At which strain along [001] under uniaxial stress does the density of SnC3 (P-4m2) come to 6.124 g/cm³? We accept results within 0.005 g/cm³. The calculations use PBE in VASP. Only the following settings are possible for the runs: -1.6, -0.8, 0, +0.8 and +1.6 %.

The first result, at 0 %, is 6.173 g/cm³. The result was too high, so the setting had to change. From physics, stretching a crystal usually lowers its density. This points to +0.8 %, which gave 6.150 g/cm³. A straight line through the last two runs reaches the target at about +1.70 %. The nearest setting we can use is +1.6 %. It gives 6.125 g/cm³. This result is within the tolerance. The search took three runs in total.